Which of 11 crystals of four elements has a density of 3.59 g/cm³, within 0.10 g/cm³? Density is calculated one candidate at a time with PET-MAD-S 1.6 in UPET. Each candidate with its known mean atomic mass:

```
candidate   structure  mean atomic mass (u)
TiTaNbAl5      P4/mmm                 57.08
CsRbTiF6         P3m1                 42.25
Zn3CdTe3S        Pmm2                 90.43
LaAgSO          I-4m2                 73.71
TiTaNbN3         C2/c                 60.62
Al4In2As5N       P3m1                 60.52
Mg3ZnSi4N8         P1                 22.67
Zn8TeSe2S5         Pm                 60.56
GaBiAsP          Pmm2                 96.15
Ba3TiMoO8         R3m                 52.60
CdGeBiN          P3m1                102.01
```

The choice is guided by earlier results for crystals of four elements: where the mean atomic mass is higher, the density is mostly higher. The first candidate, Al4In2As5N, gives 4.49 g/cm³. The result is too high, so CsRbTiF6 follows, its mean atomic mass lower at 42.25 u. Result 4.08 g/cm³. This is too high, so a crystal with a lower mean atomic mass is taken next: Mg3ZnSi4N8, whose mean atomic mass is 22.67 u. It gives 3.58 g/cm³. That meets the target. The search ends with this crystal after three runs.